Which of 9 crystals that contain iron has a net spin moment per atom of 1.48 μB, within 0.06 μB? To answer this, candidates are calculated one after another with r2SCAN in VASP 6.6.1. The calculations used crystal structures that had been relaxed beforehand with PBEsol. The table below lists the density of states near the Fermi level of every candidate, taken from earlier calculations.

```
candidate  structure  DOS within 0.2 eV of the Fermi level (states/eV per atom)
Fe2CoPd         Cmmm                                                       0.54
Fe6PtGe       P4/mmm                                                       0.55
Fe2CoPd        P-6m2                                                       0.93
CsFe2SiAs       I4mm                                                       0.42
Fe3Ni2          R-3m                                                       0.91
SrFeNO2       P4/mmm                                                       0.41
MnFeNi5Pt       Pmmm                                                       0.46
ScFe2BiO6     P4/mmm                                                       0.48
YGaFe3Bi       P-6m2                                                       0.45
```

For crystals that contain iron, earlier results show that a higher density of states near the Fermi level mostly goes with a larger net spin moment per atom, and the choice of candidates followed this trend. Starting with Fe2CoPd (Cmmm), the calculated net spin moment per atom is 1.99 μB. Since the value is too high, the next candidate is SrFeNO2, with a lower density of states near the Fermi level of 0.41 states/eV per atom. Its result is 0.53 μB. A straight line through the last two results puts the target at a density of states near the Fermi level of about 0.49 states/eV per atom. Of the remaining candidates, ScFe2BiO6 comes nearest (0.48 states/eV per atom), and it gives 0.63 μB. From the results so far and the rule that guided the search, the wanted crystal should have a density of states near the Fermi level between 0.48 states/eV per atom and 0.54 states/eV per atom. None of the untried candidates lies in this range. The closest result was that of Fe2CoPd (Cmmm), with 1.99 μB.